How to screen crystals that contain platinum for a target Young's modulus

Using MACE-MPA-0 in MACE, we will calculate the Young's modulus of 16 crystals that contain platinum one by one until we find one at 273.1 GPa, allowing a deviation of 10.0 GPa. Here is the volume per atom of every candidate, taken from earlier calculations:

| candidate | structure | volume per atom (Å³) |
|---|---|---|
| Zn2NiPt3 | C2/m | 14.17 |
| Pd3PtSi2Ge2 | Cm | 15.67 |
| Co2Ni2Pt3Ru | P4mm | 13.18 |
| Pt4SiGe3 | Pm | 16.36 |
| NiPtMo2 | P2/m | 14.53 |
| PdPt5Si5Ge | Pmm2 | 14.68 |
| Li2PtOsO6 | R-3 | 10.28 |
| Al4Pt3Rh | R3 | 14.49 |
| MnCo4Ni2Pt | I4/mmm | 11.88 |
| Sr8Au5Pt3As8 | Amm2 | 24.79 |
| ThPt2 | cubic Laves | 19.99 |
| LiAlPtSn | F-43m | 16.60 |
| Co2NiPt | Cmmm | 12.39 |
| Na2Pt4Se3S3 | Cm | 22.09 |
| Zr2Pt2Si3Ge | Pm | 16.59 |
| CoCuPt | P6_3/mmc | 13.27 |

Among crystals that contain platinum, those with a larger volume per atom have mostly shown a lower Young's modulus in earlier results. That rule guides the choice here.

The first candidate is Co2NiPt, and its Young's modulus comes out as 295.0 GPa. That is too high, so next is a crystal with a larger volume per atom: CoCuPt, at 13.27 Å³. It gives 89.8 GPa. This is too low, so a crystal with a smaller volume per atom is taken next: Co2Ni2Pt3Ru, with 13.18 Å³. It gives 266.9 GPa. That value is close enough to the target of 273.1 GPa, and this crystal is the one the search was after. It took three runs.